Question: which of 15 crystals of 5 elements has a mean nearest-neighbour distance of 1.91 Å, within 0.04 Å? Method: PBEsol in VASP, one candidate per run.

Known values of mean atomic mass for the candidates:

```
candidate       structure  mean atomic mass (u)
LiFeNi3AgO8           R3m                    34
SrTiSnPbO6         P4/mmm                    56
K8ZnHgAs2P2            Pm                    56
Y2ScAlInN5           Imm2                    43
Cs2CdPbBr5Cl         Pmmm                   102
CdSnPbTeSe2            Cm                   121
Sn2Pb2TeSeS2           Pc                   115
KLaZrTiO6           F-43m                    41
ZnCdGePbO6             R3                    55
ScTaNbAlO8             P2                    39
Cs4Li2GaInCl12     I4/mmm                    58
Al3Ga6In2SbP12         C2                    51
KBaHfNbO6           F-43m                    54
Ti2TaNbAl8Ni4        Fmm2                    51
Mg4Zn2CdHgS8           Cm                    50
```

The choice is guided by earlier results for crystals of 5 elements. In these, a higher mean atomic mass mostly comes with a larger mean nearest-neighbour distance.

First candidate: ZnCdGePbO6, with a mean nearest-neighbour distance of 1.99 Å.

This is too high. A crystal with a lower mean atomic mass is next: Mg4Zn2CdHgS8, with 50 u. It gives 2.39 Å.

The run for Mg4Zn2CdHgS8 went the wrong way. The mean atomic mass evidently does not settle the outcome by itself. Since the value exceeds the target, the search moves to a lower mean atomic mass and takes LiFeNi3AgO8 (34 u). Its result is 1.92 Å.

LiFeNi3AgO8 gives 1.92 Å, which matches 1.91 Å within the tolerance. The search used three runs.